**Searching crystals that contain selenium for a target mean nearest-neighbour distance**

Which of 12 crystals that contain selenium has a mean nearest-neighbour distance of 1.721 Å, within 0.020 Å? The mean nearest-neighbour distance is calculated for one candidate at a time with LDA in VASP. For all candidates the mean atomic mass is known in advance.

| candidate | mean atomic mass (u) |
|---|---|
| K2Pb2Se5 (C2/c) | 98.6 |
| Al2TeSe (R3m) | 65.1 |
| Cd4PbSe5 (Imm2) | 105.2 |
| SnPb2TeSe2 (I4/mmm) | 136.4 |
| TaVSe5 (Pm) | 89.5 |
| In2TeSe (P-3m1) | 109.1 |
| GeSeS (P-3m1) | 61.2 |
| Hg7Te5SeS (Cm) | 153.8 |
| In4TeSe2S (R3m) | 97.1 |
| WMoSe4 (P-6m2) | 99.3 |
| SiSe2O6 (P2_1/c) | 31.3 |
| Sn2Pb2TeSeS2 (P4/mmm) | 115.3 |

Earlier results for crystals that contain selenium show that a higher mean atomic mass mostly goes with a larger mean nearest-neighbour distance. This guides the choice among the candidates. First comes Sn2Pb2TeSeS2, with a mean nearest-neighbour distance of 2.985 Å. The result is above the target, so a crystal with a lower mean atomic mass comes next. This is GeSeS, with 61.2 u. Its result is 2.479 Å. This is above the target. A candidate with a lower mean atomic mass is needed, and SiSe2O6 (31.3 u) is chosen. It gives 1.732 Å. This crystal matches the target. The search ends after three runs.